We look for the biaxial strain in the (001) plane that brings the density of ZnCdTe2 (Pmn2_1) to 5.34 g/cm³, with a tolerance of 0.01 g/cm³, using MACE-MPA-0 calculations in MACE 0.3.16. The runs are restricted to -1, 0, +1 and +2 %, and no other settings can be used.

Starting at 0 %, we obtain 5.42 g/cm³. At this stage the value is too high. We know that stretching a crystal usually lowers its density, so we move to +1 % and obtain 5.35 g/cm³. As this falls within the tolerance, we stop the search, having made two runs in total.